**Finding the right pressure for a target transverse speed of sound of Ta2C (CdI2 type)**

For Ta2C (CdI2 type), which pressure brings the transverse speed of sound to 2.79 km/s, give or take 0.01 km/s? We find out by running PET-OMAD-S in UPET. In this set of calculations, runs are possible at 0, 3, 6 and 9 GPa and nowhere in between.

A first run at 0 GPa comes out at 2.69 km/s. We started at the edge of the range and landed too low. From here the search can only go one way, so we try 3 GPa. This gives 2.72 km/s. Going by a straight line through the two latest runs, the target sits at about 10.0 GPa. We run at 9 GPa and obtain 2.79 km/s. This is within the tolerance, and no further runs are needed.

The table below lists all the runs described above, in the order they were made.

```json
[
  {"pressure (GPa)": 0, "transverse speed of sound (km/s)": 2.69},
  {"pressure (GPa)": 3, "transverse speed of sound (km/s)": 2.72},
  {"pressure (GPa)": 9, "transverse speed of sound (km/s)": 2.79}
]
```